Searching among crystals that contain iodine for a given formation energy

Which of 9 crystals that contain iodine reaches a formation energy of -0.3051 eV/atom, within 0.0300 eV/atom, is settled by calculation. With PBEsol in GPAW 26.7.0, the candidates are treated one at a time.

Previous calculations provide the mean nearest-neighbour distance for all candidates. They are shown in the table that follows.

```
candidate   structure  mean nearest-neighbour distance (Å)
Ag6ICl5          Cmmm                                2.682
K2Ge2I3Br3         Cm                                2.826
CuAgI2          P-4m2                                2.648
Ce2AsICl2        P4mm                                2.968
ScSnSe2I        I-4m2                                2.735
KSnI2Br        P4/mmm                                3.199
Cu4I3Cl            Cm                                2.451
Y3Si2I          P-3m1                                2.878
InCuI4           R-3m                                2.894
```

The choice is guided by what earlier results show for crystals that contain iodine: a larger mean nearest-neighbour distance usually comes with a lower formation energy. The search starts with Y3Si2I. Its formation energy is -0.9119 eV/atom. The result lies below the target. We therefore turn to a crystal with a smaller mean nearest-neighbour distance, namely CuAgI2 (2.648 Å), and obtain -0.3047 eV/atom. Its result lies within the tolerance of the target, so this is the crystal sought, found after two runs.